Finding the strain along [1-100] under uniaxial stress that gives SiC (R3m) a chosen mean nearest-neighbour distance

At what strain along [1-100] under uniaxial stress does the mean nearest-neighbour distance of SiC (R3m) come to 1.8884 Å, give or take 0.0004 Å? This search answers the question with Tersoff calculations run in LAMMPS 22 Jul 2025. Runs are available at -1.5, -0.75, 0, +0.75 and +1.5 % and at no other settings.

At 0 %, the starting point, the calculation yields 1.8876 Å.

The value obtained so far is too low. Since stretching a crystal usually moves its atoms apart, the next run uses +0.75 %, which gives 1.8885 Å.

This is within the tolerance, so the search is complete.

By interpolation, the setting for exactly 1.8884 Å lies at about +0.667 %.